Among 9 crystals that contain sodium, which one has a band gap of 7.25 eV (within 0.10 eV)? We compute candidates singly with G0W0@r2SCAN in VASP 6.6.1. We take the crystal structures from an earlier relaxation with PBEsol. The mean atomic mass is known beforehand for every candidate, as the table shows.

| candidate | mean atomic mass (u) |
|---|---|
| NaLiO2 (Cmcm) | 15.48 |
| NaO (P6_3/mmc) | 19.49 |
| Na2BH4ClO4 (P4/nmm) | 13.36 |
| Na2AlH4ClO4 (P4/nmm) | 14.70 |
| Na2ScH4ClO4 (P4/nmm) | 16.20 |
| Na2InH4ClO4 (P4/nmm) | 22.02 |
| Na7LiO8 (C2/m) | 18.49 |
| NaHS (Pmc2_1) | 18.69 |
| Na2GaH4ClO4 (P4/nmm) | 18.27 |

Earlier results for crystals that contain sodium show that those with a higher mean atomic mass mostly have a smaller band gap. We use this to guide the choice.

Na7LiO8 comes first. Its band gap is 5.30 eV. The value lies below the target, so the next candidate has a lower mean atomic mass: Na2BH4ClO4 at 13.36 u, giving 8.01 eV. A straight line through the last two results places the target at a mean atomic mass of about 14.80 u. Among the remaining candidates, Na2AlH4ClO4 comes nearest, with 14.70 u, and gives 7.81 eV. A linear estimate from the last two results suggests a mean atomic mass of roughly 18.45 u. The closest remaining candidate is Na2GaH4ClO4 (18.27 u), which yields 7.33 eV. With this the target 7.25 eV is reached, and this crystal is our answer. The search uses four runs.